## The biaxial strain in the (001) plane needed for a given volume per atom of CaPbTe2 (P4/mmm)

For CaPbTe2 (P4/mmm), the task is to find the biaxial strain in the (001) plane at which the volume per atom comes to 35.483 Å³, give or take 0.070 Å³. The runs were done with TPSS in VASP. Since the calculations can only be done at 0, +0.8, +1.6 and +2.4 %, the question really comes down to which of these settings gets closest.

At 0 %, the starting point, the result is 33.973 Å³. The current result is too low, and stretching a crystal usually gives it more volume. Putting those two together, the next setting to try was +1.6 %. It gave 34.955 Å³. The last two points, joined by a straight line, hit the target at about +2.46 %. The nearest setting to that is +2.4 %, which comes out at 35.452 Å³. That is close enough to 35.483 Å³, so no further runs were needed.